Calculations with PBEsol, run in VASP, can tell us at which biaxial strain in the (001) plane the density of Ga2In2Sb3P (Amm2) comes to 5.34 g/cm³, within a tolerance of 0.01 g/cm³. Only the following settings can be computed: 0, +0.8, +1.6 and +2.4 %.

The first run, at 0 %, gives 5.45 g/cm³. It is known that stretching a crystal usually lowers its density. Because the result obtained so far is too high, the next run uses +1.6 %, and it yields 5.37 g/cm³. A straight line through the last two runs reaches the target at about +2.20 %. The nearest available setting is +2.4 %, which gives 5.33 g/cm³. The target of 5.34 g/cm³ has now been reached closely enough, and the search finishes after three runs.